Adjusting biaxial strain in the (001) plane to reach a target volume per atom for SiGeO4 (Cmmm)

We sought the biaxial strain in the (001) plane at which the volume per atom of SiGeO4 (Cmmm) reaches 8.924 Å³, within 0.020 Å³, using PBEsol calculations in VASP 6.6.1. Runs are available at 0, +0.8, +1.6 and +2.4 % and at no other settings.

The first run, at 0 %, gives 8.623 Å³.

Because stretching a crystal usually gives it more volume, a result that is too low points towards +1.6 %. The calculation at that setting gives 8.825 Å³.

A linear estimate based on the last two points places the target near +2.38 %. We therefore ran at +2.4 %, the closest setting available, and obtained 8.928 Å³.

With the target of 8.924 Å³ now matched within the tolerance, the search ends after three runs.

All runs described above are summarised below, in the order in which they were performed.

| strain (%) | volume per atom (Å³) |
|---|---|
| 0 | 8.623 |
| 1.6 | 8.825 |
| 2.4 | 8.928 |